The search covers 11 crystals of space group C2/m and seeks a minimum direct gap of 3.60 eV, within 0.08 eV, using PBEsol in the unnamed plane-wave code for one candidate after another. Earlier calculations provide the formation energy of every candidate. The table shows these values.

```
candidate	formation energy (eV/atom)
GaIn2Cu3O6	-1.22
Nb4Cu2O11	-2.23
Hf2N2O	-2.23
Na2GaCoO4	-1.61
Ba2YTaO6	-3.27
Ca5SeS4	-2.19
YAl4N5	-1.29
Lu2Sn2O7	-2.47
Sc2Al2InN5	-1.21
AlGa2Ag3O6	-1.53
ScCN	-0.58
```

The search relies on a trend from earlier results for crystals of space group C2/m: where the formation energy is higher, the minimum direct gap is mostly smaller. A calculation for YAl4N5, the first candidate, gives a minimum direct gap of 2.32 eV. Too low. A candidate with a lower formation energy follows, namely Nb4Cu2O11 at −2.23 eV/atom, and yields 0.54 eV. Contrary to the rule of thumb, the value for Nb4Cu2O11 lies further from the target, so other factors besides the formation energy play a part. Since the value lies below the target, the search picks Ba2YTaO6, whose formation energy of −3.27 eV/atom is lower. It gives 3.64 eV. The search ends here, after three runs, with this crystal as the answer.